We determine the biaxial strain in its plane at which the band gap of GaSe (single layer) reaches 2.27 eV to within 0.03 eV, using PBEsol calculations performed with GPAW. Calculations could be carried out only at -0.8, 0, +0.8 and +1.6 %.

The search starts at 0 % and returns 2.10 eV. Because the value is too low and one run alone does not reveal which way to proceed, a second calculation at +0.8 % is carried out. It returns 1.91 eV.

A straight line through the last two runs reaches the target at approximately -0.72 %. The nearest available setting, -0.8 %, gives 2.29 eV. The value thus meets the target of 2.27 eV within the stated tolerance, and the search ends here after three runs.